Which volume per atom gives CeO2 (fluorite) a pressure of −3.7 GPa? We accept any result within 0.7 GPa. To find out, we run r2SCAN calculations in the unnamed code. Only the following settings can be chosen for a run: 12.592, 12.994, 13.128, 13.175, 13.396, 13.664, 13.798 and 13.932 Å³.

At 13.128 Å³, the first calculation yields 4.0 GPa. The current value is too high. Here the physics helps, since a smaller volume means a higher pressure. The next setting is therefore 13.664 Å³. It gives −3.6 GPa. We have hit the target within the tolerance. The search is over.